For MgSiO3 (Cmcm), we look for the biaxial strain in the (001) plane that brings the minimum direct gap to 7.3 eV, allowing a tolerance of 0.1 eV. Each run is a calculation with HSE06 in VASP. We should keep in mind that runs can only be made at the following settings: -3, -2, -1 and 0 %.

At 0 %, the starting point, the result is 7.1 eV.

The first run used a setting at one end of the available range, and its value came out too low. Only settings on one side remain, so the next run uses -1 %. It gives 7.3 eV. This is within the tolerance, and the search is complete after two runs.